# Finding the pressure that gives Ge5Te3Se2 (R-3m) a wanted lattice parameter a

The aim is to find the pressure at which Ge5Te3Se2 (R-3m) has a lattice parameter a of 4.0984 Å, to within 0.0030 Å. Runs are made with PET-OMat-S in UPET 0.3.1. Only the following settings can be run: 0, 0.5, 1, 1.5 and 2 GPa.

Run 1 is at 1.5 GPa. It gives 4.1121 Å. So far the result is too high. From physics we know that pressure usually shortens the lattice parameters. Following that, the next run is at 2 GPa, which gives 4.0998 Å. This is within the tolerance, so the search stops here.